# Selecting a crystal by band gap among crystals of space group I-42d

PBEsol calculations in FLEUR MaX-R8.1 are run one candidate at a time to find which of 12 crystals of space group I-42d has a band gap of 2.92 eV, within 0.10 eV. Relaxation of the structures had been done with r2SCAN in advance.

For every candidate, the mean atomic mass is known in advance:

| candidate | mean atomic mass (u) |
|---|---|
| LiGaTe2 | 82.97 |
| BeGeAs2 | 57.87 |
| InAuS2 | 93.98 |
| CdSiAs2 | 72.58 |
| GeSn3 | 107.19 |
| Ga2SiS | 49.90 |
| LiYS2 | 39.99 |
| SiSn3 | 96.05 |
| MgSiAs2 | 50.56 |
| BeGeN2 | 27.41 |
| AlAgSe2 | 73.20 |
| AgGaS2 | 60.43 |

Among crystals of space group I-42d, a higher mean atomic mass has mostly gone with a smaller band gap in earlier results. The search uses this as a guide. The search begins with Ga2SiS, which gives 1.31 eV. Too low. Next comes BeGeN2, whose mean atomic mass is lower at 27.41 u, and it gives 3.14 eV. Since the result is too high, LiYS2 is chosen for its higher mean atomic mass (39.99 u). It gives 2.86 eV. The search is complete, since this crystal's result is within the tolerance.